**Finding a suitable minimum direct gap among crystals that contain gallium**

Among 14 crystals that contain gallium, we look for one with a minimum direct gap of 4.020 eV, within 0.100 eV. The minimum direct gap is calculated with SCAN using GPAW 26.7.0, for one candidate after another. The following table lists the candidates together with their mean atomic mass, which is already known.

| candidate | mean atomic mass (u) |
|---|---|
| GaAlAs2 (P2/m) | 61.6 |
| GaInAsP (Pmm2) | 72.6 |
| GaAl3N4 (P-43m) | 25.8 |
| Al2GaInP4 (Cm) | 45.3 |
| AlGaAsP (Pmm2) | 50.7 |
| GaAlN2 (P4/mmm) | 31.2 |
| GaP (zinc blende) | 50.3 |
| Na3GaF6 (Fm-3m) | 25.3 |
| GaAlP2 (P-4m2) | 39.7 |
| Al2Ga2SbAs3 (P-4m2) | 67.5 |
| GaAlN2 (P3m1) | 31.2 |
| GaBP2 (P3m1) | 35.6 |
| Sc2GaN3 (P-3m1) | 33.6 |
| GaN (wurtzite) | 41.9 |

Among crystals that contain gallium, earlier results show a general pattern: where the mean atomic mass is higher, the minimum direct gap is mostly smaller. This helps guide the search. First we calculate GaBP2 and obtain 1.321 eV. That is too low, so the next candidate should have a lower mean atomic mass: Na3GaF6, at 25.3 u. It gives 6.350 eV. Too high. Sc2GaN3, with a higher mean atomic mass of 33.6 u, comes next. It yields 2.479 eV. As the value falls short of the target, a crystal with a lower mean atomic mass is chosen next. This is GaAl3N4, at 25.8 u, and the result is 4.043 eV. This crystal therefore meets the target, and the search stops after four runs.